## Tuning ZnSiN2 (Pna2_1) to a set band gap through the strain along [010] under uniaxial stress

Search for ZnSiN2 (Pna2_1): at what strain along [010] under uniaxial stress is the band gap equal to 3.778 eV, within 0.010 eV? Each run is a PBE+D3(BJ) calculation in SIESTA. Runs are available only at -1.5, 0, +1.5 and +3 %.

The first run is at 0 %. It gives 3.699 eV.
The result is too low. One point does not give a direction. So the next run is at +3 %, giving 3.502 eV.
By a straight line through the last two results, the target lies near -1.2 %. So the next run is at -1.5 %. It gives 3.785 eV.
That is close enough to 3.778 eV. Search done after three runs.